Locating a prescribed minimum direct gap within crystals that contain sulfur

The aim is to find, among 10 crystals that contain sulfur, one with a minimum direct gap of 1.54 eV, within 0.10 eV. Candidates are calculated one after the other with PBE in GPAW. Before these calculations, all structures had been relaxed with PBEsol. The mean atomic mass of every candidate is already known and is listed below.

```
candidate	structure	mean atomic mass (u)
ZrS2	P2_1/c	52
Zn2SnS3	P3m1	58
MgCdS2	P4/mmm	50
MgS	P6_3mc	28
HfSeS	Cm	97
SiS2	I-42d	31
Mg4TeSe2S	P3m1	52
SiSnS4	I-4	46
Sc2GaInS6	P-6m2	47
BaPbS2	R-3m	102
```

Among crystals that contain sulfur, a higher mean atomic mass has mostly gone with a smaller minimum direct gap in earlier results. The search uses this as a guide. Run 1: Zn2SnS3, with a minimum direct gap of 0.94 eV. Since the value is below the target, the search moves to a lower mean atomic mass. SiSnS4, at 46 u, yields 2.27 eV. The result exceeds the target. Next comes ZrS2, whose mean atomic mass is higher at 52 u. Result: 0.92 eV. Linear estimate from the last two results: a mean atomic mass of about 49 u. The closest remaining candidate is MgCdS2, at 50 u. Result: 1.54 eV. With this result inside the tolerance, the crystal is identified and the search is complete after four runs.